Using PBEsol in VASP, we search for the biaxial strain in the (010) plane at which the density of Sr2HfTiO6 (Amm2) equals 6.479 g/cm³ within 0.010 g/cm³. Calculations can be run at -2.4, -1.6, -0.8 and 0 % and at no other settings.

Run 1 at 0 % gives 6.385 g/cm³.

So far the result is too low, and stretching a crystal usually lowers its density. The search therefore moves to -1.6 %, giving 6.523 g/cm³.

A linear estimate from the last two runs puts the target near -1.09 %. We run at -0.8 %, the closest available setting, and get 6.454 g/cm³.

Neither -1.6 % nor -0.8 %, adjacent among the available settings, comes within tolerance of the target, although 6.479 g/cm³ lies between their results. The nearer one is -0.8 % (6.454 g/cm³). Interpolating linearly, the target would be reached at about -1.09 %.